Screening crystals of space group I-4 by mean nearest-neighbour distance

We search 15 crystals of space group I-4 for one with a mean nearest-neighbour distance of 1.79 Å, within 0.04 Å. Each candidate is calculated in turn with WC in SIESTA.

For guidance, the table below gives the known mean atomic mass of each candidate.

| candidate | mean atomic mass (u) |
|---|---|
| Ga2HgSe4 | 94 |
| MgHgPb2As4 | 117 |
| Hf2SiGeO8 | 49 |
| NaGa2AgTe4 | 98 |
| MgCu2SnS4 | 50 |
| AlGaAg2Te4 | 103 |
| ZrTi2SnO8 | 36 |
| ZrHf2TiO8 | 52 |
| Zr2TiSiO8 | 32 |
| Al2CdS4 | 42 |
| AlGaAg2S4 | 55 |
| MgCdSi2As4 | 62 |
| Zr2TiNbO8 | 38 |
| Cd2SiGeAs4 | 78 |
| Zn2SiSnBi4 | 139 |

Earlier results for crystals of space group I-4 show that those with a higher mean atomic mass mostly have a larger mean nearest-neighbour distance. This guides the choice of candidates.

First we calculate Cd2SiGeAs4 and obtain 2.46 Å.

Too high, so we pick a lower mean atomic mass. For Zr2TiSiO8, with 32 u, we get 1.82 Å.

Zr2TiSiO8 gives 1.82 Å, which meets the target. We needed two runs.